# Tuning the volume per atom of CaMg3H8 (Immm) by varying the pressure

For CaMg3H8 (Immm), the pressure was varied to bring the volume per atom to 10.0 Å³, within 0.1 Å³. Each run was a PBE+D3(BJ) calculation in SIESTA 5.4.2. Calculations could be done only for the settings 0, 1.5, 3, 4.5 and 6 GPa, and no values between or beyond these were available.

The search began at 4.5 GPa, with a result of 10.2 Å³. At this point the value was too high. From physics, pressure lowers the volume per atom. Following this, 6 GPa was run next and gave 9.9 Å³. Since this lay within the tolerance, no further runs were needed, and two runs had been made in total.